**Density of Hf3TaNb2C6 (P-3m1) as a function of biaxial strain in the (11-20) plane**

The target is a density of 11.29 g/cm³ ± 0.04 g/cm³ for Hf3TaNb2C6 (P-3m1). The required biaxial strain in the (11-20) plane is found from PBE runs in GPAW 26.7.0. The accessible settings are restricted to -2.4, -1.2, 0, +1.2 and +2.4 %.

The first run, at 0 %, gives 11.37 g/cm³.

Because stretching a crystal usually lowers its density, a value that is too high points to +1.2 %. It gives 11.17 g/cm³.

Settings 0 % and +1.2 % are neighbours whose results enclose the target of 11.29 g/cm³. Neither is within tolerance, so no setting qualifies. The closest result, 11.37 g/cm³, comes from 0 %. A linear estimate places the target at about +0.5 %.